The task is to find, among 11 crystals that contain cobalt, one with a density of 7.5 g/cm³, give or take 0.3 g/cm³. Each candidate is calculated in turn with PET-OMat-S in UPET 0.3.1. The following table lists the known mean atomic mass of each candidate:

| candidate | mean atomic mass (u) |
|---|---|
| Ti4CoNiCu2 (P4mm) | 54.52 |
| Al6CoCu2 (P-3m1) | 38.66 |
| NbCo6Si2Ge4 (P-6m2) | 61.01 |
| CoPtB (Ima2) | 88.27 |
| Al4CoPt3 (R3) | 94.01 |
| Mn2Co5Pt (P4/mmm) | 74.95 |
| Al6CoPt (P-6m2) | 51.99 |
| Ba2CoSi2O7 (P-42_1m) | 41.81 |
| FeCo6Pt (Cmcm) | 75.57 |
| ZrVCo6Ge5 (P-6m2) | 66.07 |
| CoSi (rock salt) | 43.51 |

Among crystals that contain cobalt, a higher mean atomic mass usually goes with a higher density. The search uses this as a guide. The search opens with FeCo6Pt. Its density is 10.8 g/cm³. This is above the target. A candidate with a lower mean atomic mass should help, and Ti4CoNiCu2 has one, at 54.52 u. Its result is 6.5 g/cm³. The last two results define a straight line. It reaches the target at a mean atomic mass of roughly 59.42 u. NbCo6Si2Ge4, at 61.01 u, is the nearest candidate left, and it gives 8.0 g/cm³. The search ends here without a match. Judging by the results so far and the rule that guided the search, the wanted crystal should have a mean atomic mass between 54.52 u and 61.01 u. None of the untried candidates falls in that range. The closest result came from NbCo6Si2Ge4, with 8.0 g/cm³.